For SnSeS (Cm), the biaxial strain in the (100) plane is varied until the strain normal to the plane comes to 1.04 % within 0.20 %, with each run calculated by PBE+D3(BJ) in VASP. Runs are possible only at the following settings: -2.4, -1.2, +1.2 and +2.4 %.

A first run at +1.2 % comes out at −1.18 %. The value so far is too low. Because a crystal that is stretched in a plane usually gets thinner across it, the next run uses −1.2 %, which gives 1.12 %. Here the result falls within the tolerance around the target 1.04 %, and the search ends.